Goal: find the biaxial strain in the (111) plane at which the volume per atom of SiC (zinc blende) reaches 11.0 Å³, within 0.1 Å³. We run PBE calculations in Quantum ESPRESSO 7.5. The setup allows runs at -3, -1.5, 0, +1.5 and +3 % and at no other settings.

We start at 0 % and get 10.5 Å³. We know that stretching a crystal usually gives it more volume. With the value too low, the next setting is +3 %, and it returns 11.1 Å³. That lies close enough to 11.0 Å³, and the search ends after two runs.